Which of 11 crystals of three elements has a band gap of 1.0 eV, within 0.2 eV? We calculate the band gap one candidate at a time with revPBE+D3 in SIESTA 5.4.2. Before these calculations, each structure was relaxed with PBEsol. Known values of mean atomic mass for all candidates are given below.

```
candidate  structure  mean atomic mass (u)
Si2N2O        Cmc2_1                  20.0
ZnAl2O4       spinel                  26.2
Cd2SeS        Pmn2_1                  84.0
InCuO2          R-3m                  52.6
Na6BiP         P-3m1                  47.2
GaAlP2         P-4m2                  39.7
Ga2InSb3        P3m1                 103.3
KMgAs         P6_3mc                  46.1
Zn2SeS        Pmn2_1                  60.4
Si2GeN4       P2_1/m                  26.4
AlCuO2          R-3m                  30.6
```

The choice is guided by earlier results for crystals of three elements: those with a higher mean atomic mass mostly have a smaller band gap.

1. For Ga2InSb3, the first candidate, the band gap is 0.0 eV.
2. Too low. A lower mean atomic mass is needed, so Cd2SeS (mean atomic mass 84.0 u) is calculated, giving 1.1 eV.

This crystal is the one sought, and the search ends.